The question is at which pressure the band gap of Al4GaAsP4 (R3m) reaches 1.575 eV, within 0.008 eV. We answer it with r2SCAN calculations in the unnamed plane-wave code. Any run has to use one of 0, 2, 4, 6 and 8 GPa. Settings in between are not available.

The first run, at 0 GPa, gives 1.741 eV.

The first run used an end of the available range and gave a value above the target. Only settings on one side remain, so 2 GPa is run next. It gives 1.696 eV.

A linear estimate through the last two runs points to about 7.4 GPa. We run the nearest setting, 8 GPa, and obtain 1.572 eV.

That is within the tolerance, so the search stops here.